Calculations with RPBE in VASP were used to find the share of V replaced by Nb giving TaVN2 (P-6) a volume per atom of 11.119 Å³, within 0.050 Å³. No runs were possible between or beyond the listed settings, which were 0, 33.3, 66.7 and 100 %.

The run at 100 % came first and gave 11.796 Å³. After the first run at an extreme setting gave a value that was too high, the search was limited to settings on one side. The result for 66.7 % was 11.505 Å³.

A straight line through the last two runs reached the target at about 23 %. The nearest setting available, 33.3 %, gave 11.114 Å³. This was within the tolerance, and the search ended after three runs.